At which biaxial strain in the (001) plane the density of Si3N4 (Fd-3m) comes to 3.97 g/cm³, within 0.01 g/cm³, is settled here by calculations with CHGNet 0.3.0 in the chgnet package. Within this work, runs are possible at -1, -0.5, 0, +0.5 and +1 % and at no other settings.

At +0.5 %, the first run yields 3.93 g/cm³. It is known that stretching a crystal usually lowers its density. With the present value too low, the next run therefore uses 0 %, which yields 3.95 g/cm³. A straight line through the last two runs reaches the target at about −0.50 %. The nearest available setting is −0.5 %, and it gives 3.97 g/cm³. Since this result is close enough to the target of 3.97 g/cm³, the search ends.

The complete set of runs, arranged in the order in which they were made, is given in the table that follows.

```
strain (%)  density (g/cm³)
0.5                    3.93
0                      3.95
−0.5                   3.97
```